Finding the pressure that gives Mg2Zn5O7 (R3m) a chosen lattice parameter a

What pressure gives Mg2Zn5O7 (R3m) a lattice parameter a of 3.19 Å, within 0.01 Å? PBEsol calculations in VASP provide the answer. Calculations are available only at 0, 4, 8, 12 and 16 GPa.

The search starts at 0 GPa, which gives 3.23 Å.

4 GPa comes next and gives 3.20 Å. It was chosen because the value so far is too high and pressure usually shortens the lattice parameters.

The search therefore ends, since the result is within the tolerance.